## ZnO (wurtzite): locating a target lattice parameter a as a function of share of O replaced by S

For ZnO (wurtzite), the share of O replaced by S yielding a lattice parameter a of 3.4936 Å to within 0.0300 Å is sought. PET-MAD-S 1.6 calculations with UPET 0.3.1 are used for this purpose. Calculations were restricted to 0, 12.5, 50, 75 and 100 %.

At 12.5 %, a value of 3.3020 Å is obtained. This falls short of the target, and with only one run available the direction of change is unknown. A run at 75 % gives 3.6595 Å. From a straight line through the two most recent results, the target is expected at about 46 %. At 50 %, the nearest available setting, 3.5100 Å is obtained. The tolerance is therefore satisfied, and the search was completed after three runs.